For Ge2SeS (single layer), we looked for the biaxial strain in its plane at which the ionisation energy was 4.364 eV, give or take 0.020 eV. We ran PBEsol in GPAW at one setting after another. We restricted ourselves to 0, +0.5, +1 and +2 %, because no calculations could be carried out at any other setting.

As a starting point we chose +2 %. The result was 4.692 eV. We had started at one end of the range, and the result there was already too high. Because no setting lay further out on that side, the search could only continue in the other direction. The next run used +1 % and returned 4.535 eV. A straight line through the last two runs reached the target at about −0.09 %. The nearest setting available was 0 %, which gave 4.370 eV. That was close enough, and the search ended here.